### Searching films with (100) faces for a crystal of given minimum direct gap

Which of 15 films with (100) faces has a minimum direct gap of 3.6 eV, within 0.1 eV? The minimum direct gap is computed one candidate at a time with PBE in VASP 6.6.1.

The mean nearest-neighbour distance of every candidate is already known from previous calculations:

| candidate | crystal structure | film | mean nearest-neighbour distance (Å) |
|---|---|---|---|
| Pd2TeSe3(100) | P2_1 | 12.1 Å | 2.45 |
| ZnO(100) | P4_2/mnm | 8.4 Å | 1.92 |
| Zn3SO2(100) | Imm2 | 5.2 Å | 1.99 |
| Ga5AsP4(100) | Imm2 | 3.9 Å | 2.32 |
| ScGaO3(100) | Pnma | 10.8 Å | 1.96 |
| Ga5Sb2As2P(100) | Imm2 | 6.3 Å | 2.48 |
| SnPbSe2(100) | P4/nmm | 8.7 Å | 2.84 |
| SiO2(100) | – | 8 Å, O at the surface | 1.74 |
| Ga5SbP4(100) | Imm2 | 6.0 Å | 2.40 |
| Al4InSb5(100) | Imm2 | 4.5 Å | 2.67 |
| Zn4CdSe4S(100) | Imm2 | 6.1 Å | 2.41 |
| Ga5Sb4As(100) | Imm2 | 6.5 Å | 2.61 |
| NaLiC2(100) | Imm2 | 8.1 Å | 1.82 |
| Al3Ga2InSb6(100) | C2 | 20.0 Å | 2.70 |
| HfSiO4(100) | I-4m2 | 3.7 Å | 1.77 |

Earlier results for films with (100) faces show that a larger mean nearest-neighbour distance mostly goes with a smaller minimum direct gap, which guides the choice here.

Starting with SnPbSe2(100): 0.9 eV. Fell short. Next, Zn3SO2(100), whose mean nearest-neighbour distance is smaller at 1.99 Å, gives 1.9 eV. As the value fell short of the target, SiO2(100), whose mean nearest-neighbour distance is smaller at 1.74 Å, was calculated next and gave 4.6 eV. Linear estimate: the target sits at a mean nearest-neighbour distance near 1.83 Å. Of the remaining candidates, NaLiC2(100) (1.82 Å) is closest, giving 3.6 eV. That is the one, so no further candidates need to be checked.